For Na (bcc), which pressure brings the Drude plasma energy to 7.041 eV? We accept a result within 0.060 eV. Calculations are done with WC, using Elk. Before these calculations, the structures had been relaxed with PBE. The available settings are 0, 2, 4 and 6 GPa. No other values can be run.

First run: 0 GPa. Result: 5.946 eV. As the first run was made at an end of the range and fell short, there is just one direction left to explore. Trying 2 GPa gives 6.483 eV. From the last two runs, a linear estimate gives about 4.1 GPa. The closest setting we can use is 4 GPa. This gives 6.803 eV. A straight line through the last two runs reaches the target at about 5.5 GPa. The nearest available setting is 6 GPa. It gives 7.048 eV. That is close enough to 7.041 eV. We stop here.